### Which pressure gives the wanted mean nearest-neighbour distance for RbHgBr3 (cubic perovskite)

Target: a mean nearest-neighbour distance of 3.0245 Å for RbHgBr3 (cubic perovskite), within 0.0050 Å. I vary the pressure and calculate with r2SCAN, using GPAW. I have no settings other than 0, 1, 2, 3 and 4 GPa to work with.

At 4 GPa the result is 2.9147 Å. So far the result is too low. I know that pressure usually brings the atoms closer together. That points to 2 GPa, and there I got 2.9609 Å. A linear estimate gives about −0.8 GPa. I take 0 GPa, the nearest setting, and get 3.0217 Å. That meets the target of 3.0245 Å, and I end the search.

The runs described above, in the order they were made:

| pressure (GPa) | mean nearest-neighbour distance (Å) |
|---|---|
| 4 | 2.9147 |
| 2 | 2.9609 |
| 0 | 3.0217 |